Share of Y replaced by In as a means to set the band gap of YCuO2 (R-3m)

We determine, with PBEsol in the unnamed code, the share of Y replaced by In at which YCuO2 (R-3m) attains a band gap of 2.308 eV to within 0.100 eV. The accessible settings are restricted to 0, 33.3, 66.7 and 100 %.

Starting at 0 % gives 2.586 eV.

The opening run at an extreme setting came out too high, which leaves settings on one side only. At 33.3 %, the value is 1.895 eV.

Settings 0 % and 33.3 % are neighbours whose results enclose the target of 2.308 eV. Neither is within tolerance, so no setting qualifies. The closest result, 2.586 eV, comes from 0 %. A linear estimate places the target at about 13 %.